To find the biaxial strain in the (001) plane at which the minimum direct gap of Ga2CdGeN4 (I-4) is 2.04 eV, within 0.01 eV, I ran a series of calculations with HSE06@PBE in GPAW 26.7.0. For the structures, I took the ones previously relaxed with PBEsol. Bear in mind that the calculations can be set up at -1.5, -0.75, 0, +0.75 and +1.5 % and at no other settings.

To begin with I tried 0 %, which gave 2.07 eV. It was too high, and without a second point I had no idea which way to go, so I ran -1.5 % as well, giving 2.13 eV. Drawing a straight line through the last two results puts the target at roughly +0.75 %. The closest setting I could use was +0.75 %, and there the result was 2.04 eV. Since this lies within the tolerance, the search was complete after three runs.

To keep things in one place, I have collected all of those runs below, in the order they were made.

\begin{tabular}{lr}
\hline
strain (\%) & minimum direct gap (eV) \\
\hline
0 & 2.07 \\
-1.5 & 2.13 \\
0.75 & 2.04 \\
\hline
\end{tabular}